The question here is which of 13 crystals that contain titanium has a formation energy of -1.32 eV/atom, within 0.10 eV/atom. The formation energy was calculated with r2SCAN in the unnamed plane-wave code, for one candidate at a time.

Below, the candidates are listed together with their mean nearest-neighbour distance from earlier calculations.

\begin{tabular}{lr}
\hline
candidate & mean nearest-neighbour distance (Å) \\
\hline
Ti3Cu7Mo3 (R3m) & 2.5054 \\
TiCdCo6C2 (P4/mmm) & 2.0201 \\
Ti4W3MoSi8 (Pm) & 2.4943 \\
Zr2TiO6 (C222) & 1.8747 \\
Li2TiAl (Heusler) & 2.6725 \\
HfTiO4 (P-42\_1m) & 1.9751 \\
TiSiO4 (P2\_1) & 1.6478 \\
TiTa2CrW2 (C2/m) & 2.6851 \\
Ti3CrAlN5 (Cm) & 2.0397 \\
HfTiMo2Si4 (C2/m) & 2.5299 \\
TiWSi2 (P-6m2) & 2.5768 \\
TiSiN2O (Cc) & 1.7057 \\
HfTiO4 (Pmmn) & 1.9723 \\
\hline
\end{tabular}

The choice is guided by earlier results for crystals that contain titanium: those with a larger mean nearest-neighbour distance mostly also have a higher formation energy.

The search begins with Li2TiAl. Its formation energy is 0.09 eV/atom. This is above the target, so we turned to Ti3Cu7Mo3, whose mean nearest-neighbour distance of 2.5054 Å is smaller. Its result is 0.06 eV/atom. This is too high, so the next candidate should have a smaller mean nearest-neighbour distance. We chose Ti3CrAlN5, with a mean nearest-neighbour distance of 2.0397 Å, which gives -1.56 eV/atom. This is too low, so the next candidate should have a larger mean nearest-neighbour distance. We chose Ti4W3MoSi8, with a mean nearest-neighbour distance of 2.4943 Å, which gives -0.39 eV/atom. The search did not yield a suitable crystal for the target of -1.32 eV/atom. Based on the values obtained and the rule used to choose candidates, such a crystal should have a mean nearest-neighbour distance between 2.0397 Å and 2.4943 Å. There is no untried candidate in this range. The nearest value was that of Ti3CrAlN5, -1.56 eV/atom.